We want the biaxial strain in the (100) plane at which Ba2HfTiO6 (P4/mmm) has an in-plane stress of −6.52 GPa, with a tolerance of 0.60 GPa. Each run is a PET-OMAD-S+D3(BJ) calculation in UPET. The available settings are -1.5, -0.75, +0.75 and +1.5 %. Values between them cannot be run.

The first run, at +0.75 %, gives 2.71 GPa. The next run uses −0.75 % and gives −2.92 GPa. This choice follows from two facts: the value so far is too high, and more stretching needs more tensile stress. The linear estimate from the last two runs is about −1.71 %. At −1.5 %, the nearest available setting, the result is −6.13 GPa. The value is close enough to the target of −6.52 GPa, so no further run is needed.